At which biaxial strain in the (10-10) plane does the density of AlIn2Cu3O6 (P-3m1) reach 5.996 g/cm³, within 0.006 g/cm³? I ran PBEsol calculations in VASP 6.6.1 to find out. Calculations were possible at -1, -0.5, 0, +0.5 and +1 %, and at no other settings.

Starting at 0 % gives 6.056 g/cm³.

Stretching a crystal usually lowers its density. Given that the value is too high, +0.5 % is the sensible next setting, and it gives 6.027 g/cm³.

A linear estimate gives about +1.03 %. The closest available setting is +1 %, with 5.999 g/cm³.

With 5.999 g/cm³ at +1 %, the target is met. The search took three runs in all.